This search looks among 12 crystals of three elements for a maximum zone-centre phonon frequency without LO shift of 561.01 cm⁻¹ within 10.00 cm⁻¹. Each candidate is calculated in turn with PBE+U in VASP 6.6.1.

The table gives the known mean atomic mass of every candidate.

| candidate | mean atomic mass (u) |
|---|---|
| CaCdF4 (Cmmm) | 38.1 |
| HfSnO3 (cubic perovskite) | 69.0 |
| MgZnO2 (P3m1) | 30.4 |
| VFeSb (half-Heusler) | 76.2 |
| TaFeSb (half-Heusler) | 119.5 |
| Ce3ZrO8 (P4/mmm) | 53.3 |
| Zn6WO8 (Fm-3m) | 46.9 |
| NbFeSb (half-Heusler) | 90.2 |
| Zr2GeO6 (C222) | 39.0 |
| K2LiSb (Cmcm) | 51.7 |
| LuNiP (half-Heusler) | 88.2 |
| MgFeF4 (Cmmm) | 26.0 |

For crystals of three elements, earlier results indicate that maximum zone-centre phonon frequency without LO shift mostly falls where mean atomic mass is higher. The search uses this to pick candidates.

1. The search begins with Ce3ZrO8, which gives 599.54 cm⁻¹.
2. Since the result is above the target, HfSnO3 is chosen next for its higher mean atomic mass of 69.0 u. Its result is 562.26 cm⁻¹.

Being within the tolerance, this crystal concludes the search.